**Adjustment of strain along [001] under uniaxial stress to reach a set density for TiN (rock salt)**

This search determined the strain along [001] under uniaxial stress at which the density of TiN (rock salt) equalled 5.448 g/cm³ within 0.010 g/cm³, using r2SCAN in VASP 6.6.1. At no setting other than -3, -1.5, 0, +1.5 and +3 % was a run possible.

Starting at 0 %, the calculation returned 5.393 g/cm³. The value so far was too low. Since stretching a crystal usually lowers its density, the next run used -3 %, which gave 5.496 g/cm³.

A straight line through the last two runs reached the target at about -1.6 %. The nearest available setting, -1.5 %, gave 5.442 g/cm³. With this value inside the tolerance, the search was complete after three runs.